Screening crystals that contain selenium for a given value of band gap

One candidate at a time, HSE06@PBE calculations in GPAW 26.7.0 give the band gap of 11 crystals that contain selenium, with the aim of reaching 1.172 eV within 0.030 eV. The calculations start from structures that had been relaxed beforehand with r2SCAN+D3(BJ). Each candidate's mean atomic mass is known beforehand and is shown in the following table.

\begin{tabular}{lrr}
\hline
candidate & structure & mean atomic mass (u) \\
\hline
W3MoTe3SeS4 & Pm & 103 \\
MoTeSe & P-6m2 & 101 \\
Sn4Se5S3 & Cm & 80 \\
Ga3InSe4 & P2\_1/m & 80 \\
Mo2TeSe2S & Pm & 85 \\
Hg3AsSe3SI & P6\_3mc & 119 \\
Sn2SeS3 & P-1 & 69 \\
WTeSe & Pm & 130 \\
Sn2Se3S & P3m1 & 84 \\
Mo4Se7S & Cm & 81 \\
GaBi5Te5Se4 & P3m1 & 138 \\
\hline
\end{tabular}

Since earlier results for crystals that contain selenium show that those with a higher mean atomic mass mostly have a smaller band gap, the mean atomic mass of each candidate offered a guide to where its band gap would lie.

The first result is that of Hg3AsSe3SI: 2.073 eV. The result lies above the target. The next candidate therefore has a higher mean atomic mass: GaBi5Te5Se4, at 138 u, which gives 0.538 eV. A straight line through the last two results puts the target at a mean atomic mass of about 130 u. Of the candidates left, WTeSe comes nearest (130 u), and it gives 1.273 eV. The search stops without a match. Based on the values obtained so far, a suitable crystal would need a mean atomic mass from 130 u to 138 u, and no remaining candidate has one in that range. Of the crystals computed, WTeSe came nearest, with 1.273 eV.